## Searching crystals of space group Pm for a given minimum direct gap

This search goes through 11 crystals of space group Pm for a minimum direct gap of 0.8 eV, within 0.1 eV. PW91 calculations in SIESTA 5.4.2 treat one candidate at a time. The crystal structures were relaxed beforehand with PBEsol. Candidates with their known mean atomic mass:

```
candidate   mean atomic mass (u)
Si3C3N8                    16.60
TaVO5                      44.56
GaAlN2                     31.18
Hf2SiGeO8                  48.81
Hf3Si3N8                   52.27
Si5GeN8                    23.22
Si3Ge3N8                   29.59
MgCd3Sn2O8                 51.92
Al2GaInSe6                 71.23
Hf2SiSnO8                  52.65
HfMoO5                     50.63
```

The choice is guided by earlier results for crystals of space group Pm: where the mean atomic mass is higher, the minimum direct gap is mostly smaller. For MgCd3Sn2O8, the first candidate, the minimum direct gap comes out as 1.0 eV. That is too high, so the next candidate has a higher mean atomic mass: Hf2SiSnO8, at 52.65 u. It gives 2.6 eV. The result of Hf2SiSnO8 is further from the target, not closer. So more than the mean atomic mass is at work. The search goes on. Since the value is too high, Al2GaInSe6 is tried next for its higher mean atomic mass of 71.23 u. It gives 0.9 eV. This is the crystal that was looked for, so the search ends.